Among 8 crystals that contain zinc, a crystal with a band gap of 1.71 eV, within 0.10 eV, is sought. Each band gap comes from an r2SCAN calculation in Quantum ESPRESSO 7.5, done one candidate after another. The crystal structures had been relaxed with PBEsol before these calculations.

Below, the known mean atomic mass is given for each candidate.

```
candidate           mean atomic mass (u)
LiZnAgS2 (I-4m2)                    48.9
Ti2ZnCdO6 (R3)                      37.0
ZnAu3 (Cu3Au type)                 164.1
CaZnO2 (P4/mmm)                     34.4
Ba2ZnN2 (I4/mmm)                    73.6
ZnBeO2 (Pmn2_1)                     26.6
ZnCd2CuO4 (P3m1)                    52.2
MgZnSi2O6 (Cm)                      24.2
```

Earlier results for crystals that contain zinc show that those with a higher mean atomic mass mostly have a smaller band gap, and this guides the choice.

1. The search begins with ZnCd2CuO4, which gives 0.00 eV.
2. Too low. Next comes MgZnSi2O6, whose mean atomic mass is lower at 24.2 u, and it gives 4.21 eV.
3. Using a straight line through the last two results, the target mean atomic mass is about 40.8 u. Among the remaining candidates Ti2ZnCdO6 is closest, at 37.0 u, and yields 3.66 eV.
4. LiZnAgS2 follows, as its mean atomic mass of 48.9 u is higher and the last result was too high. The result is 1.11 eV.

The search ends without a match. Based on the results so far and the rule guiding the search, the wanted crystal should have a mean atomic mass between 37.0 u and 48.9 u, but none of the untried candidates falls in that range. The closest result was that of LiZnAgS2, at 1.11 eV.